Finding the share of In replaced by Ga that gives InSe (single layer) the wanted in-plane Young's modulus

The question is at which share of In replaced by Ga the in-plane Young's modulus of InSe (single layer) reaches 59.02 N/m, within 1.00 N/m. We answer it with PBEsol calculations in the unnamed plane-wave code. The set of possible runs is limited to 0, 16.7, 50, 83.3 and 100 %.

Our first setting is 0 %, and it gives 49.97 N/m. So the opening run was at the edge of the range, and it gave too low a value. There is no room to go further out, which means every remaining candidate is on one side. We take 16.7 % next and get 52.73 N/m. A linear estimate from the last two points puts the target near 55 %. So we go to 50 %, the closest available setting, and get 59.01 N/m. That meets the target of 59.02 N/m within the tolerance. The search took three runs in total.